Change in volume per atom among lanthanum-doped crystals

We look for a change in volume per atom of 4.6 %, within 0.2 %, among 10 lanthanum-doped crystals. Each candidate gets its own r2SCAN+SOC calculation in the unnamed code. For each candidate, the distance to the site's neighbours is known from earlier calculations. The table shows these values.

| candidate | crystal structure | defect | mean distance to neighbours (Å) |
|---|---|---|---|
| Ba2SiTe4 | P2_1/m | La-doped, cell of 28 atoms | 3.3935 |
| BaGa6Ir | P4/mmm | La-doped, cell of 32 atoms | 3.4093 |
| TiN | rock salt | La-doped, cell of 54 atoms | 2.3402 |
| CaNbPd6 | P4/mmm | La-doped, cell of 32 atoms | 2.9351 |
| YAl2 | cubic Laves | La-doped, cell of 24 atoms | 3.3354 |
| MoN | P6_3mc | La-doped, cell of 32 atoms | 2.4032 |
| YC2 | I4/mmm | La-doped, cell of 24 atoms | 2.7248 |
| YB4 | P4/mbm | La-doped, cell of 40 atoms | 2.8544 |
| Y5Si3 | P6_3/mcm | La-doped, cell of 32 atoms | 3.1659 |
| BaMoO3 | cubic perovskite | La-doped, cell of 40 atoms | 2.7850 |

We rely on a trend seen in lanthanum-doped crystals. There, the change in volume per atom is mostly smaller when the distance to the site's neighbours is larger. The trend applies only to lanthanum-doped crystals.

First comes La-doped YC2. The calculated change in volume per atom is 2.9 %.

The value falls short. A smaller distance to the site's neighbours should help, so La-doped MoN (2.4032 Å) is next. It gives 4.6 %.

This crystal meets the target. No further candidates are needed.